The aim is to find, among 14 crystals of three elements, one with a band gap of 4.69 eV, within 0.04 eV. Candidates are calculated one at a time with HSEsol in VASP. The crystal structures had been relaxed with rVV10 before these calculations. The table lists the mean atomic mass of each candidate, which is already known.

| candidate | structure | mean atomic mass (u) |
|---|---|---|
| WMo3Te8 | Pmm2 | 124.37 |
| WMoTe4 | P-6m2 | 131.70 |
| W3MoTe8 | P-6m2 | 139.02 |
| ZrSeS | P3m1 | 67.42 |
| WMoS4 | P-6m2 | 68.01 |
| GeSnF4 | P2_1 | 44.56 |
| WMoSe4 | P-6m2 | 99.28 |
| Ge2As2Te5 | P-3m1 | 103.68 |
| W3MoSe8 | P-6m2 | 106.60 |
| GeSnO2 | P4mm | 55.83 |
| W2Te3Se | P3m1 | 138.24 |
| PtMo3Te8 | Pmm2 | 125.31 |
| GeBi2Te4 | R-3m | 143.00 |
| WMoTe4 | Cm | 131.70 |

Earlier results for crystals of three elements show that those with a higher mean atomic mass mostly have a smaller band gap, and this guides the choice.

Starting with WMoTe4 (Cm), the band gap comes out as 1.24 eV. Since the result is too low, GeSnF4 is chosen for its lower mean atomic mass (44.56 u). It gives 4.71 eV. That value lies within the tolerance, and the search among crystals ends here after two runs.